At which shear strain between [010] and [001] does the effective electron mass of TiO2 (Pbca) come to 1.362 mₑ? The answer is found by calculations with r2SCAN in VASP. A deviation of up to 0.020 mₑ is accepted. Calculations are restricted to the settings 0, +2.25, +4.5 and +6.75 %.

A first calculation is made at +4.5 %. It returns 1.572 mₑ.
The first value exceeds the target. To find the direction, a second run is made at +2.25 %. Its result is 1.407 mₑ.
The change moved the value toward the target without reaching it. The next run continues in the same direction, at 0 %. It gives 1.359 mₑ.
This value lies within the tolerance. The search is complete after three runs.
From the runs, the setting for exactly 1.362 mₑ is estimated at about +0.14 % by interpolation.